We are looking among 12 crystals that contain boron for one with a band gap of 3.34 eV, give or take 0.20 eV. Each candidate is calculated separately with PBE0@PBE in GPAW. The crystal structures were relaxed beforehand with rev-vdW-DF2, a different method from the one used here. We already have the mean atomic mass of each candidate, shown below.

| candidate | structure | mean atomic mass (u) |
|---|---|---|
| BP | P-6m2 | 20.89 |
| B2PN | P-6m2 | 16.65 |
| BN | zinc blende | 12.41 |
| AlInBN3 | Cmcm | 32.44 |
| GaB3As2N2 | Pmm2 | 35.00 |
| B8AsN7 | Fmm2 | 16.22 |
| BN | NiAs type | 12.41 |
| BN | P6_3/mmc | 12.41 |
| B2AsN | P-6m2 | 27.64 |
| B8SbN7 | Fmm2 | 19.14 |
| AlB5P2N4 | Cm | 16.58 |
| BN | Fmm2 | 12.41 |

In earlier results for crystals that contain boron, the band gap was mostly smaller where the mean atomic mass was higher. This tells us which candidate to try next. The first calculation, for BN (zinc blende), gives a band gap of 6.49 eV. Too high. We move to a higher mean atomic mass and take B2AsN, with 27.64 u, which gives 1.22 eV. The linear estimate from the last two results is a mean atomic mass of about 21.51 u. Of those left, BP is nearest at 20.89 u: 1.62 eV. The result falls short, so we pick B8AsN7, whose mean atomic mass is lower at 16.22 u. We get 3.25 eV. This is the crystal we were after, found after four runs.